Finding the strain along [001] under uniaxial stress at which Cd2SeS (P4/mmm) reached a chosen uniaxial stress

The task was to find the strain along [001] under uniaxial stress that brought the uniaxial stress of Cd2SeS (P4/mmm) to −0.863 GPa, within 0.200 GPa. Each run was an r2SCAN+D4 calculation done in the unnamed plane-wave code. We restricted ourselves to -1.6, -0.8, +0.8 and +1.6 %, because no calculations could be carried out at any other setting.

As a starting point we chose +1.6 %. The result was 1.601 GPa. At this point the value was too high. We knew that more stretching needs more tensile stress, so we chose +0.8 % as the next setting, on the side that this pointed to. It gave 0.836 GPa.

Using a linear estimate from the last two runs, we expected the target at about −0.98 %. The run at −0.8 %, the nearest available setting, gave −0.915 GPa. With −0.915 GPa at −0.8 %, we had reached the target of −0.863 GPa. The search took three runs.